### Searching among crystals of space group I-4 for a target effective hole mass

Which of 11 crystals of space group I-4 has an effective hole mass of 4.3 mₑ, to within 0.1 mₑ? To answer this, the effective hole mass is calculated with PBE in VASP 6.6.1 for one candidate at a time.

The table below lists the band gap of each candidate, taken from earlier calculations.

\begin{tabular}{lr}
\hline
candidate & band gap (eV) \\
\hline
HfSnS4 & 1.52 \\
Si9Ge & 0.60 \\
Si9Pb & 0.50 \\
CsP4F13 & 4.64 \\
WSnS4 & 0.79 \\
Zn2SiGeP4 & 1.17 \\
SrCaWMoO8 & 3.68 \\
Li2AlBS4 & 3.13 \\
LiPbBO4 & 1.29 \\
Si9Sn & 0.62 \\
ScZr2TaO8 & 3.65 \\
\hline
\end{tabular}

Among crystals of space group I-4, a larger band gap has in earlier results mostly gone together with a larger effective hole mass. The search draws on this tendency.

The search begins with Si9Pb, whose effective hole mass is calculated to be 0.2 mₑ.

To raise the result, the search moves to a larger band gap, selecting CsP4F13 (4.64 eV). The value obtained is 4.3 mₑ.

Accordingly, this is the crystal that was looked for, and no further candidates need be examined.